This search asks at which biaxial strain in its plane GaInSe2 (single layer) reaches a minimum direct gap of 1.324 eV, within 0.020 eV. VASP with rev-vdW-DF2 supplies the values. A relaxation with PBE precedes these calculations and supplies the structures. Only the settings -1.5, -0.75, 0, +0.75 and +1.5 % are available for a run, and the search stays within them.

A first run at 0 % returns 1.453 eV.

This is too high, and a single run does not show which way to go. A second run at +0.75 % gives 1.326 eV. This meets the target of 1.324 eV within the tolerance, after two runs in total.